## Picking one of the films with (100) faces by its ionisation energy

The task is to find, among 15 films with (100) faces, a crystal with an ionisation energy of 5.293 eV give or take 0.100 eV. We work through the candidates one by one, using PBE in VASP 6.6.1. Here are the values of band gap for the candidates, known from earlier calculations.

| candidate | crystal structure | film | band gap (eV) |
|---|---|---|---|
| Zn4CdTe5(100) | I-4m2 | 8.9 Å | 1.6 |
| MgHg2Te2Se(100) | I-4m2 | 9.2 Å | 0.9 |
| Nb2O5(100) | C2/m | 19.5 Å | 1.3 |
| Ga3In2As5(100) | Imm2 | 4.2 Å | 1.5 |
| TiGeO4(100) | Cmmm | 6.5 Å | 2.4 |
| Zn3SO2(100) | Imm2 | 5.2 Å | 1.9 |
| CsClO3(100) | Pmn2_1 | 13.1 Å | 5.2 |
| AlGa4P5(100) | I-4 | 8.7 Å | 1.2 |
| AlInSbN3(100) | – | 10 Å, Sb at the surface | 1.9 |
| HfSnO4(100) | C2/m | 5.3 Å | 1.5 |
| BiF3(100) | Pnma | 9.8 Å | 4.4 |
| InTe(100) | I4/mcm | 12.9 Å | 0.4 |
| VAlO4(100) | I-4m2 | 7.4 Å | 1.3 |
| LaNbSi2O8(100) | I-4m2 | 3.5 Å | 1.3 |
| YCrO3(100) | Pnma | 11.2 Å | 0.6 |

We can use what earlier results tell us about films with (100) faces. In these, the ones with a larger band gap mostly also have a higher ionisation energy, and this steers the search.

We begin with InTe(100), which gives 4.943 eV. We are too low, which points to a crystal with a larger band gap. With 0.9 eV, MgHg2Te2Se(100) fits, and it gives 5.326 eV. That makes this crystal the one we wanted, and the search is done.